Selecting among crystals that contain phosphorus by density

The task is to find, among 8 crystals that contain phosphorus, a crystal with a density of 3.99 g/cm³. The tolerance is 0.10 g/cm³. The calculations use PET-MAD-S 1.6 in UPET 0.3.1, one candidate at a time. The mean atomic mass of all candidates is already available. It is listed below.

| candidate | mean atomic mass (u) |
|---|---|
| MgBe2P2 (P-3m1) | 21 |
| B7P3N4 (R3m) | 16 |
| GaBiAsP (Pmm2) | 96 |
| CdPdP4 (Pc) | 57 |
| InTlPN (R3m) | 91 |
| AlB3As2P2 (Cm) | 34 |
| AlGaPN (Cm) | 35 |
| Ga2AsP (C2) | 61 |

Earlier results for crystals that contain phosphorus help here. In them, mean atomic mass and density mostly increase together. The choice of candidate follows from this.

Ga2AsP is the first candidate. It gives a density of 4.74 g/cm³. This is above the target. A lower mean atomic mass should help. AlGaPN has a mean atomic mass of 35 u, and its result is 3.92 g/cm³. This value is close enough to 3.99 g/cm³. The search is complete after two runs.